Calculations with PBE, run in CP2K, are used to locate the biaxial strain in the (001) plane at which the mean nearest-neighbour distance of InBSb2 (P-4m2) comes to 2.4894 Å, with a tolerance of 0.0020 Å. Calculations are available at -2, -1, 0, +1 and +2 % and at no other settings.

Starting at 0 % gives a value of 2.5128 Å. So far the result is too high. It is known that stretching a crystal usually moves its atoms apart, and this points the search toward −1 %. The value there is 2.5014 Å.

The linear estimate from the last two runs is about −2.1 %, and the nearest available setting, −2 %, yields 2.4902 Å. That is close enough to the target of 2.4894 Å, so no further run is needed.